**A hunt through crystals with the cubic perovskite structure for a given Young's modulus**

We look among 12 crystals with the cubic perovskite structure for a Young's modulus of 251.48 GPa, within 10.00 GPa. The Young's modulus is computed for a single candidate at a time, using r2SCAN in the unnamed plane-wave code.

Earlier calculations supply one number per candidate: its formation energy. The table gives these numbers.

```
candidate	formation energy (eV/atom)
TiGeO3	-2.10
RbSnI3	-1.11
AlRuO3	-1.42
RbGeI3	-0.98
BaNbO3	-3.12
SnPbO3	-1.55
CsSnI3	-1.19
SrHfO3	-3.61
AlBiO3	-2.19
BaRuO3	-2.02
CaGeO3	-2.42
NaSbO3	-1.66
```

Earlier results give a useful hint, at least for crystals with the cubic perovskite structure. The formation energies and Young's moduli mostly move in opposite directions. So a candidate with a higher formation energy likely has a lower Young's modulus.

The search begins with SrHfO3. The calculation gives 266.07 GPa.

Too high. BaNbO3 has a higher formation energy, namely -3.12 eV/atom, so it comes next. It gives 247.48 GPa.

This is the crystal the search was looking for.